## Adjusting the biaxial strain in the (001) plane to set the mean nearest-neighbour distance of PdIr2 (I4/mmm)

Using VASP with SCAN, we search for the biaxial strain in the (001) plane at which the mean nearest-neighbour distance of PdIr2 (I4/mmm) comes to 2.6482 Å within 0.0020 Å. The choice is restricted to the settings -1.6, -0.8, 0, +0.8 and +1.6 %, since runs are possible at these values only.

The search begins at 0 %, with a result of 2.6313 Å. It is well established that stretching a crystal usually moves its atoms apart. With the current value too low, the sensible next choice is +0.8 %, and it yields 2.6396 Å. A straight line through the last two runs reaches the target at about +1.63 %. The nearest available setting is +1.6 %, which gives 2.6477 Å. That is within the tolerance, so the search stops here.